At what isotropic strain does the volume per atom of SnTe (rock salt) reach 29.6 Å³, to within 0.4 Å³? We answer this with calculations using r2SCAN in the unnamed plane-wave code. We are restricted to the settings -3.07, -1.05, 0, +0.17, +1.05, +1.49, +1.72, +2.01 and +5.85 %, and no other runs can be performed.

The first run, at 0 %, gives 32.3 Å³. At this stage the value is too high. It is known that a stretched lattice has more volume per atom, and so the setting -1.05 % should bring the value closer to the target. The run gives 31.3 Å³. The straight line through the two latest runs meets the target at about -2.84 %. Taking the nearest available setting, -3.07 %, we find 29.4 Å³. This falls within the tolerance, and with it the search ends after three runs in all.